The problem is to find which of 10 crystals of space group Imm2 that contain sulfur has a Young's modulus of 414.0 GPa, within 3.0 GPa. The Young's modulus is calculated with PBEsol in GPAW 26.7.0, for one candidate at a time.

We begin from the values of volume per atom found in earlier calculations, which are given for each candidate in the table.

```
candidate,volume per atom (Å³)
Zn2HgSeS2,22.046
CsTlP2S6,26.762
ZnCd2S3,22.658
Zn2BeS3,17.438
Cd2HgTe2S,30.830
MnCd2S3,23.265
Mg3TeSeS,26.998
NaLi5S3,16.746
Na5LiS3,21.727
TaNbCS,13.166
```

Since earlier results for crystals of space group Imm2 that contain sulfur show that a larger volume per atom mostly accompanies a lower Young's modulus, we let the volume per atom guide the choice.

The first candidate is Na5LiS3. Its Young's modulus comes out as 41.5 GPa.

The result falls short of the target. We therefore turn to TaNbCS, whose volume per atom is smaller at 13.166 Å³, and obtain 415.6 GPa.

The value is within the tolerance of the target, and this crystal is the one sought.